## Crystals that contain magnesium: looking for a chosen electronic permittivity

Here the task is to find, among 11 crystals that contain magnesium, a crystal whose electronic permittivity is 3.13, with a tolerance of 0.10. Each candidate is calculated separately with PBE, running VASP.

The table below lists the band gap of every candidate, taken from earlier calculations.

| candidate | structure | band gap (eV) |
|---|---|---|
| Mg6TeSe5 | P3m1 | 1.57 |
| Mg2Zn2SeS3 | P3m1 | 1.76 |
| MgCd2S3 | I-4m2 | 1.66 |
| CaMg3F8 | Immm | 6.62 |
| MgZn3S4 | Pmm2 | 2.27 |
| MgIn2O4 | spinel | 1.83 |
| SrMgCl4 | R-3m | 3.78 |
| MgF2 | Pbcn | 7.04 |
| MgF2 | P4_2/mnm | 6.85 |
| CaMg3F8 | Pm-3m | 6.09 |
| Mg2ZnCdSe4 | P-42m | 1.56 |

Within crystals that contain magnesium, earlier results point to a trend: the band gap and the electronic permittivity mostly move in opposite directions. I choose the next candidate with this in mind.

To begin, I calculate CaMg3F8 (Immm) and obtain an electronic permittivity of 2.02.

Too low, then. I move to CaMg3F8 (Pm-3m), whose band gap is smaller at 6.09 eV, and get 2.16.

From a linear estimate based on the last two results, the target should lie near a band gap of 2.42 eV. The closest remaining candidate is MgZn3S4 (2.27 eV). It gives 5.38.

That is too high, so I turn to a crystal with a larger band gap: SrMgCl4, at 3.78 eV. It gives 3.11.

That is within the tolerance, so this is the crystal I was looking for.